### Identification of a crystal with a target electron affinity among films with (11-20) faces that contain arsenic

Calculations with PBEsol in Quantum ESPRESSO 7.5 are used to search 9 films with (11-20) faces that contain arsenic for one with an electron affinity of 3.71 eV, within 0.04 eV. Only one candidate is calculated at a time.

For each candidate, the band gap has been calculated previously. These values are collected in the table.

| candidate | crystal structure | film | band gap (eV) |
|---|---|---|---|
| In2B2AsP3(11-20) | – | 7 Å, As at the surface | 0.548 |
| AlIn4AsP4(11-20) | R3m | 6.2 Å | 0.548 |
| Ga2AsN(11-20) | R3m | 7.1 Å | 0.514 |
| Al2In3Sb4As(11-20) | R3m | 4.4 Å | 1.279 |
| Al3In2As5(11-20) | R3m | 4.1 Å | 1.714 |
| In5Sb2As3(11-20) | R3m | 4.4 Å | 1.297 |
| Ga5As4P(11-20) | R3m | 6.0 Å | 0.184 |
| In4AsP2N(11-20) | R3m | 8.1 Å | 0.757 |
| In3Sb2As(11-20) | P3m1 | 9.0 Å | 0.732 |

The selection is guided by earlier results for films with (11-20) faces that contain arsenic, in which a larger band gap mostly accompanies a smaller electron affinity.

In3Sb2As(11-20) is calculated first. The result is 3.97 eV. Since the result exceeds the target, the next candidate should have a larger band gap. In4AsP2N(11-20) is chosen (0.757 eV), and 4.46 eV is obtained. The outcome for In4AsP2N(11-20) moves away from the target, so the band gap is seen to be an imperfect guide. The search is continued with the remaining candidates. A value above the target calls for a crystal with a larger band gap. The choice falls on In5Sb2As3(11-20) (1.297 eV), which yields 3.68 eV. The crystal sought has thus been found, after three runs.